## The density of states near the Fermi level of ZrMoN2 (P-6m2) as a function of biaxial strain in the (0001) plane

Using LDA in Quantum ESPRESSO 7.5, we search for the biaxial strain in the (0001) plane that gives ZrMoN2 (P-6m2) a density of states near the Fermi level of 0.45 states/eV per atom, within 0.01 states/eV per atom. The crystal structures had been relaxed with PBEsol before these calculations. The settings available for the runs were -1, -0.5, 0, +0.5 and +1 %, and no others.

Our first run is at 0 %, and it comes out at 0.53 states/eV per atom. The value is above the target. With only one run we cannot tell which direction helps, so we try -1 % as well, which gives 0.45 states/eV per atom. With this result inside the tolerance, we can stop the search.